At what biaxial strain in the (0001) plane does the basal-plane product of resistivity and mean free path of Os (hcp) come to 6.612 ×10⁻¹⁶ Ω m², within 0.020 ×10⁻¹⁶ Ω m²? Calculations with optB86b-vdW in VASP answer this. The runs are restricted to -1.6, -0.8, 0, +0.8 and +1.6 %.

The search starts at -0.8 %, with 6.283 ×10⁻¹⁶ Ω m². This is too low, and the direction is not yet known, so a second run is made at +0.8 %, giving 6.544 ×10⁻¹⁶ Ω m². Continuing in the same direction to +1.6 % gives 6.656 ×10⁻¹⁶ Ω m². No available setting reaches the target of 6.612 ×10⁻¹⁶ Ω m². The neighbouring settings +0.8 % and +1.6 % give results on either side of it, but neither lies within the tolerance. The closest is +1.6 %, with 6.656 ×10⁻¹⁶ Ω m², and a straight line between the two results reaches the target at about +1.29 %.